## Which of the crystals of space group P6_3mc has the bulk modulus we want

The question is which of 8 crystals of space group P6_3mc has a bulk modulus of 56.8 GPa, within 1.0 GPa. I calculated the bulk modulus for one candidate at a time, with rVV10 in the unnamed code. Earlier calculations give the mean nearest-neighbour distance of each candidate. Here they are:

```
candidate  mean nearest-neighbour distance (Å)
MoTeSe                                   2.642
GaInS2                                   2.474
CdI2                                     3.043
TiSeS                                    2.483
NiO2                                     1.895
NiS2                                     2.288
ZnPbS2                                   2.486
NiSe2                                    2.427
```

Earlier results tell us something about crystals of space group P6_3mc. When the mean nearest-neighbour distance is larger, the bulk modulus is mostly lower. I relied on that.

I started with CdI2, which gives 20.4 GPa. The result is below the target. I moved to a crystal with a smaller mean nearest-neighbour distance, GaInS2 with 2.474 Å. It comes out at 32.5 GPa. The value is too low. Next came NiS2, with a smaller mean nearest-neighbour distance of 2.288 Å. That gives 56.7 GPa. That settles it, after three runs in total.